### Matching a required band gap within crystals that contain indium

We calculate the band gap of 12 crystals that contain indium one by one with LAK in VASP until one lands within 0.100 eV of 3.556 eV. Before these runs, PBEsol relaxes each crystal structure.

The mean atomic mass is known beforehand for each candidate:

| candidate | mean atomic mass (u) |
|---|---|
| AlIn4As3P2 (C2) | 77.30 |
| AlIn4As3N2 (C2) | 73.90 |
| In6Ni3Ag (P3m1) | 97.29 |
| HfIn2SiO7 (Cm) | 49.84 |
| GaIn2Sb3 (Cm) | 110.77 |
| InF3 (P321) | 42.95 |
| AlGaInAs3 (P1) | 72.72 |
| InPd5As (P4/mmm) | 103.12 |
| YSc2InN4 (R-3m) | 43.71 |
| GaIn2As3 (Cm) | 87.35 |
| YGaIn2N4 (P3m1) | 55.54 |
| Ga3In4AsP6 (R3m) | 66.37 |

For crystals that contain indium, earlier results link a higher mean atomic mass to a smaller band gap in most cases, and the search follows this trend.

1. The first calculation, for Ga3In4AsP6, returns a band gap of 1.067 eV.
2. The result falls short of the target. We move to a lower mean atomic mass and take InF3 (42.95 u), which yields 5.050 eV.
3. A linear estimate places the target at about 51.73 u in mean atomic mass, so we run HfIn2SiO7, whose mean atomic mass of 49.84 u is nearest. The result is 3.506 eV.

That result matches the target within the tolerance, and this crystal is the one the search looks for.